Which of 10 crystals of space group I-4 has a static permittivity of 8.8, within 0.2? We calculate the static permittivity for one candidate at a time with r2SCAN in the unnamed plane-wave code.

Earlier calculations provide the following values of the minimum direct gap for the candidates.

| candidate | minimum direct gap (eV) |
|---|---|
| AlPO4 | 6.5 |
| MgCdSi2P4 | 1.7 |
| LiH2N | 4.1 |
| SiGe5N8 | 2.9 |
| Mg2SiSnN4 | 3.0 |
| NaGaSnS4 | 2.9 |
| GeSnSe4 | 1.9 |
| MgCdSn2P4 | 1.3 |
| MgCdGe2P4 | 1.8 |
| AlGaSe5 | 2.1 |

The search draws on earlier results for crystals of space group I-4, which show that a larger minimum direct gap mostly comes with a lower static permittivity. The search begins with MgCdSi2P4. Its static permittivity comes out at 11.0. To bring the result down toward the target, we choose a larger minimum direct gap: AlGaSe5 with 2.1 eV, giving 23.9. The value for AlGaSe5 departs from the target instead of approaching it, so the minimum direct gap alone does not guide the search reliably. Further candidates follow. To bring the result down toward the target, we choose a larger minimum direct gap: AlPO4 with 6.5 eV, giving 3.7. Too low, so we turn to LiH2N, whose minimum direct gap of 4.1 eV is smaller. It gives 6.3. To bring the result up toward the target, we choose a smaller minimum direct gap: Mg2SiSnN4 with 3.0 eV, giving 8.9. This meets the target of 8.8, and the search stops after five runs.